The task is to find the pressure at which CoRuMo4 (R-3m) has a lattice parameter c of 24.375 Å, to within 0.006 Å. Calculations with PBEsol, run in VASP, are used for this. For this question, the available settings are 0, 1.5, 3 and 6 GPa only.

The first run, at 6 GPa, gives 24.448 Å.

An extreme setting was used first, and the value it produced is above the target. Because no setting lies further out, the search proceeds inward to 1.5 GPa, which gives 24.362 Å.

With the target enclosed by the runs at 1.5 GPa and 6 GPa, we run at 3 GPa, which lies between them, and obtain 24.394 Å.

No setting meets the target. The target of 24.375 Å lies between the results for 1.5 GPa and 3 GPa, which are neighbouring settings, but neither result is within the tolerance. The closest is 1.5 GPa, with 24.362 Å. A straight line between the two results reaches 24.375 Å at about 2.1 GPa.